We look for the biaxial strain in the (010) plane at which the density of Ba2HfTiO6 (Pmm2) reaches 7.27 g/cm³ within 0.03 g/cm³, and answer this with MACE-MPA-0 calculations in MACE. Only the settings -3, -1.5, 0, +1.5 and +3 % are open to calculation.

The first run, at 0 %, gives 6.99 g/cm³. So far the result is too low, and stretching a crystal usually lowers its density. The search therefore continues with −1.5 % and obtains 7.13 g/cm³. A linear estimate from the last two runs places the target near −3.0 %. We run at −3 %, the closest setting available, and obtain 7.27 g/cm³. The value falls within the tolerance, and the search concludes here.